Which of 13 crystals of space group P4/mmm that contain bromine has a formation energy of −1.4534 eV/atom, within 0.0200 eV/atom? Candidates are calculated one at a time with PBEsol using CP2K. Below is the mean atomic mass of each candidate, known before the search.

<table>
<tr><th>candidate</th><th>mean atomic mass (u)</th></tr>
<tr><td>Cs2SnPbBr6</td><td>107</td></tr>
<tr><td>Cs2AgSbBr6</td><td>97</td></tr>
<tr><td>K2PdBr4</td><td>72</td></tr>
<tr><td>SrCa2AsBr3</td><td>69</td></tr>
<tr><td>Cs2AgBiBr6</td><td>106</td></tr>
<tr><td>SrMgBr4</td><td>72</td></tr>
<tr><td>Cs2YAgBr6</td><td>94</td></tr>
<tr><td>K2PtBr4</td><td>85</td></tr>
<tr><td>CsSnI2Br</td><td>117</td></tr>
<tr><td>CsSnBrCl2</td><td>80</td></tr>
<tr><td>Cs2InAgBr6</td><td>97</td></tr>
<tr><td>Sr2CaAsBr3</td><td>76</td></tr>
<tr><td>K2CuBr4</td><td>66</td></tr>
</table>

Among crystals of space group P4/mmm that contain bromine, a higher mean atomic mass usually goes with a higher formation energy. The search uses this to pick the next candidate.

The search starts with SrMgBr4. The result is −1.7368 eV/atom. The value is too low. The next crystal, Cs2YAgBr6, has a higher mean atomic mass of 94 u. The result is −1.6974 eV/atom. This is too low. So a crystal with a higher mean atomic mass is next: Cs2SnPbBr6, with 107 u. It gives −1.4398 eV/atom. This matches the target of −1.4534 eV/atom within the tolerance. The search ends with this crystal.